The 8 crystals that contain antimony are searched for a mean nearest-neighbour distance of 2.622 Å, within 0.010 Å, by calculating one candidate at a time with LDA in CP2K.

The candidates, with their known mean atomic mass:

<table>
<tr><th>candidate</th><th>structure</th><th>mean atomic mass (u)</th></tr>
<tr><td>AlSb</td><td>Pa-3</td><td>74.37</td></tr>
<tr><td>CsHgSb</td><td>P6_3/mmc</td><td>151.75</td></tr>
<tr><td>BiSb3Te5Se</td><td>Cm</td><td>129.12</td></tr>
<tr><td>AlGa3Sb4</td><td>P3m1</td><td>90.40</td></tr>
<tr><td>AlGa2InSb3P</td><td>P1</td><td>84.69</td></tr>
<tr><td>HgGeSb2</td><td>R3m</td><td>129.19</td></tr>
<tr><td>In2Sb2Te3Se3</td><td>Imm2</td><td>109.29</td></tr>
<tr><td>Ga6InSb5P2</td><td>R3m</td><td>85.99</td></tr>
</table>

The choice is guided by earlier results for crystals that contain antimony: where the mean atomic mass is higher, the mean nearest-neighbour distance is mostly larger as well.

First candidate: CsHgSb, giving 3.174 Å. This is too high, so a crystal with a lower mean atomic mass comes next: Ga6InSb5P2, with 85.99 u. It gives 2.525 Å. By a straight line through the last two results, the target lies at a mean atomic mass of about 95.82 u. AlGa3Sb4 (90.40 u) is nearest and yields 2.624 Å. This crystal meets the target 2.622 Å within the tolerance and ends the search after three runs.